Here we have 9 crystals of space group P4/mbm, and we want the one whose density of states near the Fermi level is 0.841 states/eV per atom, within 0.010 states/eV per atom. We'll compute density of states near the Fermi level candidate by candidate with PBEsol in the unnamed code.

From earlier calculations we already know the mean nearest-neighbour distance for every candidate. The table lists them.

| candidate | mean nearest-neighbour distance (Å) |
|---|---|
| Sc2AlSi2 | 2.534 |
| Hf2TaSi2 | 2.558 |
| La2InNi2 | 2.779 |
| Zr2TaSi2 | 2.576 |
| Hf3Ge2 | 2.680 |
| Hf3Si2 | 2.607 |
| La2Ni2Sn | 2.760 |
| Ti2TaSi2 | 2.491 |
| Th3Ge2 | 2.914 |

Earlier results for crystals of space group P4/mbm show that those with a larger mean nearest-neighbour distance mostly have a higher density of states near the Fermi level. We can use that to guide the choice.

1. We begin with Hf3Ge2 and get a density of states near the Fermi level of 0.684 states/eV per atom.
2. Too low. Next is La2InNi2, whose mean nearest-neighbour distance is larger at 2.779 Å, and it gives 0.660 states/eV per atom.
3. So La2InNi2 took us further from the target, even though mean nearest-neighbour distance said otherwise. Mean nearest-neighbour distance is only a rough guide, and the search continues. Since the result is below the target, we pick Th3Ge2 with its larger mean nearest-neighbour distance of 2.914 Å. That gives 0.834 states/eV per atom.

That matches the target of 0.841 states/eV per atom within the tolerance, so this crystal is the one we wanted.